In search of the right biaxial strain in the (001) plane: the band gap of MgPb2TeO6 (Fm-3m)

Using r2SCAN in VASP, I looked for the biaxial strain in the (001) plane at which the band gap of MgPb2TeO6 (Fm-3m) equals 3.250 eV to within 0.007 eV. The settings available to me were limited to -0.75, 0, +0.75 and +1.5 %.

I began with 0 %, which gives 3.315 eV. The value is above the target. With only one point I cannot yet tell the direction, so my second run is at -0.75 %, giving 3.329 eV. Wrong direction. On the other side, at +0.75 %, the result is 3.246 eV. This falls within the tolerance, and I stopped there. Interpolated between the runs, the point of exactly 3.250 eV comes at about +0.707 %.